To find which of 10 crystals that contain titanium came to a shear modulus of 45.3 GPa, within 4.0 GPa, candidates were calculated singly in UPET with PET-OMAD-S.

Values of mean nearest-neighbour distance from earlier calculations were available for all candidates and are given below.

| candidate | structure | mean nearest-neighbour distance (Å) |
|---|---|---|
| ZrHfTi2N2 | Amm2 | 2.127 |
| Ti4MoN5 | R-3m | 2.099 |
| Hf3TiC4 | Pm-3m | 2.273 |
| Ba2TiSnO6 | Amm2 | 2.120 |
| HfTiWN3 | P3m1 | 2.155 |
| HfTiC2 | Cm | 2.186 |
| HfTi7S8 | P-6m2 | 2.454 |
| TiNiRuSi2 | I-4m2 | 2.398 |
| TiPtSiGe | P2_1 | 2.516 |
| SrTiGa2Pt2 | Imm2 | 2.639 |

Among crystals that contain titanium, a larger mean nearest-neighbour distance had mostly gone with a lower shear modulus in earlier results. The choice was guided by this.

HfTiWN3 was calculated first. Its shear modulus was 96.5 GPa. A candidate with a larger mean nearest-neighbour distance was needed because the result was too high. TiNiRuSi2, with 2.398 Å, gave 61.3 GPa. A linear estimate from the last two results placed the target near a mean nearest-neighbour distance of 2.508 Å. The closest candidate left was TiPtSiGe, with 2.516 Å, which gave 46.6 GPa. The crystal therefore met the requirement, and the search stopped here.